One by one, 13 crystals that contain germanium are calculated with PBE in CP2K 2026.2, with the goal of finding an effective electron mass of 0.41 mₑ within 0.04 mₑ. The structures used here had previously been relaxed with PBEsol. The band gap of every candidate is already known from earlier calculations and is collected below.

| candidate | structure | band gap (eV) |
|---|---|---|
| Pt2GeCO2 | Pc | 0.6 |
| TiGeO4 | P-4m2 | 2.0 |
| Si3GeO8 | P-4 | 5.6 |
| ZrGeO3 | Pnma | 2.1 |
| Ge5SnN8 | Pm | 1.7 |
| Cd2GeSnO6 | R3 | 0.9 |
| Zr2SiGeO8 | I-4 | 4.1 |
| Mg4SiGe2SnO12 | P1 | 0.5 |
| GeNi2O4 | spinel | 1.0 |
| HfSiGe2O8 | I-4 | 1.8 |
| ZrHfGeSnO8 | I-4 | 3.5 |
| NaLiMgGeO4 | C2/m | 3.1 |
| Sr3GeSe4 | Pm-3m | 1.0 |

Earlier results give a useful pointer here: among crystals that contain germanium, those with a larger band gap tend, in most cases, to have a larger effective electron mass as well. We begin with ZrHfGeSnO8, for which the calculation gives 0.57 mₑ. Since the value is too high, we move to a crystal with a smaller band gap, namely NaLiMgGeO4 at 3.1 eV. Its result is 0.38 mₑ. That crystal meets the target within the tolerance, so the search concludes here, having taken two runs.